Using r2SCAN in VASP 6.6.1, I searched for the pressure at which CsF (rock salt) has a mean nearest-neighbour distance of 3.0110 Å, to within 0.0070 Å. The available runs cover 0, 2, 4 and 6 GPa and nothing in between.

My first calculation is at 6 GPa. It gives 2.8574 Å. At this point the value was too low, and it is known that pressure usually brings the atoms closer together. Following that, I tried 2 GPa, which gave 2.9430 Å. A linear estimate gives about -1.2 GPa. The nearest available setting is 0 GPa, and there the value is 3.0072 Å. That is close enough, so no further runs were needed.